# Bulk modulus among crystals that contain copper

The task is to find, among 13 crystals that contain copper, a crystal whose bulk modulus is 71.49 GPa to within 2.00 GPa. The bulk modulus is computed with PET-MAD-S 1.6 in UPET, one crystal after another.

Earlier calculations give the formation energy of each candidate, as listed in the table below.

| candidate | structure | formation energy (eV/atom) |
|---|---|---|
| Li4Cu3Au3Ge2 | Cm | -0.234 |
| Cu2HgSiSe4 | I-42m | -0.354 |
| CuAgSn | I4/mmm | 0.093 |
| Y3ScCu4 | Im-3m | -0.226 |
| MgCu2SnTe4 | I-4 | -0.396 |
| TiCu4Pt | F-43m | -0.310 |
| AlCuSn2P4 | I-4 | -0.272 |
| TiAl2Cu | P3m1 | -0.063 |
| InCuSe2 | P3m1 | -0.495 |
| CaMgCuS3 | P-62m | -1.245 |
| NaCuI2 | P4/mmm | -0.762 |
| TiZnCu2S4 | I-42m | -0.931 |
| ZnCu2GeTeSe3 | P1 | -0.380 |

In earlier work on crystals that contain copper, crystals with a higher formation energy mostly had a higher bulk modulus. We rely on this trend, within crystals that contain copper, to pick the next candidate. Starting with ZnCu2GeTeSe3, we find a bulk modulus of 58.92 GPa. The result is below target, so Li4Cu3Au3Ge2, with a higher formation energy of -0.234 eV/atom, is next. It gives 77.61 GPa. A linear estimate from the last two points suggests a formation energy near -0.282 eV/atom. The closest remaining candidate is AlCuSn2P4, at -0.272 eV/atom, which gives 70.91 GPa. With 70.91 GPa, AlCuSn2P4 is close enough to 71.49 GPa. The search took three runs.